Searching crystals that contain zirconium for a target mean nearest-neighbour distance

Which of 14 crystals that contain zirconium has a mean nearest-neighbour distance of 2.197 Å, within 0.040 Å? The mean nearest-neighbour distance is calculated with PBEsol in GPAW 26.7.0, one candidate at a time. Already available for each candidate is its mean atomic mass, as follows.

| candidate | structure | mean atomic mass (u) |
|---|---|---|
| Zr2HfPb3Se9 | P3m1 | 112.89 |
| LuZrHf2 | Pmm2 | 155.79 |
| Zr4GeBi7 | Pm | 158.37 |
| ZrHf3O8 | P2/m | 62.89 |
| ZrTi2CN2 | I4mm | 37.83 |
| ZrHfPb2O6 | R3m | 78.01 |
| ZrSi3O8 | Fmm2 | 25.29 |
| ZrPtGe2 | Pmc2_1 | 107.89 |
| Zr3MoN4 | P-6m2 | 53.21 |
| ZrHfTiN3 | P3m1 | 59.93 |
| ZrHf3N4 | I4/mmm | 85.34 |
| ZrSi3SnC3 | P3m1 | 41.28 |
| ZrAl2PbO6 | I-42m | 44.84 |
| CaZrNi4Ge4 | C2/m | 65.66 |

Within crystals that contain zirconium, mean atomic mass and mean nearest-neighbour distance mostly rise together in earlier results, with a higher mean atomic mass giving a larger mean nearest-neighbour distance. This guides which candidate comes next.

1. The first calculation, for ZrSi3SnC3, gives 2.019 Å.
2. The value falls short, so the next candidate has a higher mean atomic mass: ZrHfTiN3 (59.93 u), giving 2.194 Å.

This crystal is the one that was looked for, so the search ends here.